We searched 12 crystals that contain molybdenum for a formation energy of -2.17 eV/atom within 0.05 eV/atom, running rVV10 in the unnamed code on one candidate at a time.

The volume per atom of each candidate was known from earlier calculations:

| candidate | volume per atom (Å³) |
|---|---|
| PtMo3Te2Se6 (Pm) | 23.071 |
| WMoO6 (Pm) | 12.865 |
| NbMoTe4 (P2_1/m) | 27.003 |
| IrMoSe4 (P2/m) | 21.742 |
| WMoSe2S2 (P3m1) | 19.914 |
| NbWMo2Se8 (P-6m2) | 21.718 |
| Ti2MoSe2S4 (P3m1) | 20.051 |
| WMoSe4 (P3m1) | 21.064 |
| Mo3SnTe6Se2 (Imm2) | 26.492 |
| CoMoTeO6 (P2_12_12) | 13.306 |
| WMoTe4 (Pm) | 26.942 |
| PtMo3Te4Se4 (Pm) | 24.326 |

The choice was guided by earlier results for crystals that contain molybdenum: a larger volume per atom mostly went with a higher formation energy.

For the first candidate, IrMoSe4, the formation energy came out as -0.19 eV/atom.

The value exceeded the target, so we moved to a smaller volume per atom and took WMoO6 (12.865 Å³), which gave -2.18 eV/atom.

It met the target of -2.17 eV/atom, so no further crystals were examined.